We have 13 single layers that contain nitrogen and want one whose band gap is 4.14 eV, give or take 0.10 eV. The band gap is calculated with PBE in VASP, one candidate at a time. Here is the mean nearest-neighbour distance of every candidate, as found in earlier calculations.

| candidate | mean nearest-neighbour distance (Å) |
|---|---|
| AlB3N4 | 1.5012 |
| VBrN | 2.1731 |
| GaN | 1.8537 |
| WNCl | 2.2023 |
| TaBrN | 2.2922 |
| Al2BN3 | 1.5832 |
| AlN | 1.8049 |
| Ge2BrN | 2.1591 |
| GaAlN2 | 1.8163 |
| Ga2NCl | 2.0043 |
| B4P3N | 1.6497 |
| SnBrN | 2.3576 |
| NbBrN | 2.2906 |

For single layers that contain nitrogen, past results suggest that a smaller band gap usually comes with a larger mean nearest-neighbour distance. We pick candidates with that in mind.

The search opens with VBrN. Its band gap is 0.00 eV. To bring the value up to the target, we chose a crystal with a smaller mean nearest-neighbour distance, namely Al2BN3 at 1.5832 Å. The result is 3.23 eV. The result is below the target, so the next pick has a smaller mean nearest-neighbour distance. That is AlB3N4, with 1.5012 Å, and it gives 4.07 eV. That matches the target of 4.14 eV, so this crystal is our answer and the search is done.